### Finding the pressure that gives MoC (WC type) a wanted Poisson's ratio

The aim is to find the pressure at which MoC (WC type) has a Poisson's ratio of 0.230, to within 0.001. Runs are made with PBEsol in VASP 6.6.1. The available settings are 0, 2.5, 5 and 10 GPa. Runs at other values are not possible.

At 0 GPa the result is 0.219. First run: extreme setting, value too low. Only the settings on one side remain, so 5 GPa comes next. Result: 0.225.

Drawing a straight line through the last two points puts the target near 9.2 GPa. We run at 10 GPa, the closest setting, and get 0.230. The result falls within the tolerance. No further runs are needed.